Among 16 crystals that contain germanium, I searched for one with a maximum zone-centre phonon frequency without LO shift of 891.3 cm⁻¹, within 30.0 cm⁻¹. The calculations used SevenNet-0 in SevenNet, one candidate per run. I looked up the mean nearest-neighbour distance for each candidate in earlier calculations. The table below lists them.

<table>
<tr><th>candidate</th><th>mean nearest-neighbour distance (Å)</th></tr>
<tr><td>ZrHfGe2O6 (Pmm2)</td><td>2.05</td></tr>
<tr><td>GePbB2O6 (R-3)</td><td>1.56</td></tr>
<tr><td>Ge2SnO6 (C222)</td><td>1.77</td></tr>
<tr><td>CoAg2GeSe4 (Pmn2_1)</td><td>2.42</td></tr>
<tr><td>AlAgGe2O6 (R-3)</td><td>1.98</td></tr>
<tr><td>NiRuSiGe (P2_1/m)</td><td>2.38</td></tr>
<tr><td>SiGe5 (Imm2)</td><td>2.44</td></tr>
<tr><td>NiPdGe2 (Pmn2_1)</td><td>2.45</td></tr>
<tr><td>ZnIn4GeN6 (Cm)</td><td>2.02</td></tr>
<tr><td>Si5Ge2Pb (R3m)</td><td>2.41</td></tr>
<tr><td>Si5Ge3 (P-43m)</td><td>2.39</td></tr>
<tr><td>Si2GeSn3N8 (Pm)</td><td>1.85</td></tr>
<tr><td>MnFe2Ge (Heusler)</td><td>2.47</td></tr>
<tr><td>ZrTiGe2O6 (P4mm)</td><td>1.97</td></tr>
<tr><td>SrGe2O5 (P-1)</td><td>1.89</td></tr>
<tr><td>Nb4Co7Ge6 (Im-3m)</td><td>2.48</td></tr>
</table>

For crystals that contain germanium, earlier results link the two properties in opposite directions. Those with a larger mean nearest-neighbour distance mostly have a lower maximum zone-centre phonon frequency without LO shift. I picked candidates on that basis.

I started with CoAg2GeSe4, which gives 218.7 cm⁻¹. That is too low. So the next candidate has a smaller mean nearest-neighbour distance: Ge2SnO6, at 1.77 Å. It gives 964.2 cm⁻¹. The last two results, on a straight line, reach the target at a mean nearest-neighbour distance near 1.83 Å. Among the candidates left, Si2GeSn3N8 is nearest with 1.85 Å. It comes out at 896.0 cm⁻¹. That matches the target of 891.3 cm⁻¹. The search ends with this crystal, after three runs.